The question is which biaxial strain in the (001) plane brings the density of InWO4 (Cmmm) to 8.32 g/cm³, within 0.01 g/cm³. Calculations with HSE06 in the unnamed code answer it. The set of possible settings is limited to 0, +1, +2 and +3 %.

Run one is at 0 %. It gives 8.41 g/cm³.

The value so far is too high. It is known that stretching a crystal usually lowers its density. This points to +2 %. The run there gave 8.22 g/cm³.

A straight line through the last two runs reaches the target near +0.9 %. The nearest available setting is +1 %. It gives 8.32 g/cm³.

The result lies within the tolerance. No further runs are needed.

Run log, in order of execution:

| strain (%) | density (g/cm³) |
|---|---|
| 0 | 8.41 |
| 2 | 8.22 |
| 1 | 8.32 |